Strain along [111] under uniaxial stress required for a target mean nearest-neighbour distance of CdTe (zinc blende)

Target: a mean nearest-neighbour distance of 2.8153 Å for CdTe (zinc blende), within 0.0005 Å, set by strain along [111] under uniaxial stress. Runs use r2SCAN+D3(BJ) in GPAW 26.7.0. The choice of setting is restricted to -1, -0.5, 0, +0.5 and +1 %.

A first run at 0 % yields 2.8144 Å. With the value too low and given that stretching a crystal usually moves its atoms apart, the next run uses +0.5 %. It gives 2.8156 Å. This meets the target within the tolerance, and no further runs are needed.